The task: among 8 crystals of space group Pmc2_1 that contain nitrogen, find one with a formation energy of -0.930 eV/atom, give or take 0.020 eV/atom. Each candidate is calculated separately with PBE, using Quantum ESPRESSO.

The table below lists the volume per atom of each candidate, known from earlier calculations.

| candidate | volume per atom (Å³) |
|---|---|
| Ta2NbN3 | 11.5 |
| InAlN2 | 13.1 |
| GaAlN2 | 11.2 |
| ZrHfNb2N4 | 11.3 |
| GaInN2 | 13.7 |
| TaNbN2 | 13.0 |
| Al2PN | 15.0 |
| YGaN2 | 14.7 |

For crystals of space group Pmc2_1 that contain nitrogen, earlier results show the volume per atom and the formation energy mostly rising together, so a larger volume per atom suggests a higher formation energy. That guides our choice.

As a first try we take Al2PN. The calculated formation energy is -0.834 eV/atom.

Too high a result points to a smaller volume per atom, and YGaN2, at 14.7 Å³, is calculated next, yielding -0.904 eV/atom.

That's above the target. Next is GaInN2, whose volume per atom is smaller at 13.7 Å³, and it gives -0.159 eV/atom.

The result for GaInN2 moved away from the target, against the rule of thumb. So the volume per atom is not all that counts here. Since the result exceeds the target, the next candidate has a smaller volume per atom. This is GaAlN2 (11.2 Å³), which gives -0.933 eV/atom.

This crystal meets the target, and we have found it after four runs.